Finding the pressure that gives Ba2TaBiO6 (R-3) a desired band gap

For Ba2TaBiO6 (R-3), we searched for the pressure that brings the band gap to 2.022 eV, allowing a deviation of 0.020 eV, using PBEsol as implemented in the unnamed code. Runs are available at 0, 5, 10, 15 and 20 GPa and at no other settings.

The first run, at 15 GPa, gives 2.136 eV. This is too high, and a single run does not tell us which way to go, so we made a second run at 10 GPa. It gives 2.242 eV.

The linear estimate based on the last two runs is about 20.4 GPa. Running at 20 GPa, the nearest setting on offer, gives 2.034 eV. This is within the tolerance of the target value, so the search ends here after three runs.

We list the complete sequence of runs below, from first to last.

| pressure (GPa) | band gap (eV) |
|---|---|
| 15 | 2.136 |
| 10 | 2.242 |
| 20 | 2.034 |